The aim here is to find the pressure at which the mean nearest-neighbour distance of ZnSiN2 (P-6m2) reaches 1.8182 Å, within 0.0005 Å. Calculations with r2SCAN+rVV10 in VASP provide the answer. Because runs can only be performed at 0, 1.5, 3 and 6 GPa, the question comes down to choosing among these settings.

Starting at 0 GPa, the calculation returns 1.8213 Å.

It is known that pressure usually brings the atoms closer together. Since the value found so far is too high, the search shifts accordingly to 3 GPa, where the result is 1.8155 Å.

Fitting a straight line to the last two points puts the target near 1.6 GPa. At 1.5 GPa, the nearest setting available, the result is 1.8182 Å.

This result is close enough to the target of 1.8182 Å, and the search stops.